Which of 8 crystals of space group R3 reaches a band gap of 3.411 eV, within 0.100 eV? We compute candidates one by one using PBEsol in VASP. Before these calculations, another method, LDA, relaxes the crystal structures.

We already have the mean atomic mass of each candidate, listed here:

```
candidate    mean atomic mass (u)
Mg2GeSnO6                    33.6
Ga2In2Bi3F3                 105.3
Zn2GeSnO6                    41.8
Ga2In2P3F3                   51.9
Cd2GeSnO6                    51.2
Cu2GeSnO6                    41.4
Al3GaO6                      24.7
ScAlGaInO6                   35.2
```

Among crystals of space group R3, a higher mean atomic mass mostly goes with a smaller band gap, according to earlier results. The search uses this to pick candidates.

First candidate: Ga2In2Bi3F3. Its band gap comes out at 0.000 eV.

Since the value is too low, we try Ga2In2P3F3, which has a lower mean atomic mass (51.9 u). Result: 0.000 eV.

That is too low, so we move to a crystal with a lower mean atomic mass: Al3GaO6, at 24.7 u. It gives 5.132 eV.

From the last two results, a straight line places the target at a mean atomic mass of about 33.8 u. Mg2GeSnO6, with 33.6 u, lies closest and yields 3.471 eV.

That matches 3.411 eV, and the search ends with this crystal after four runs.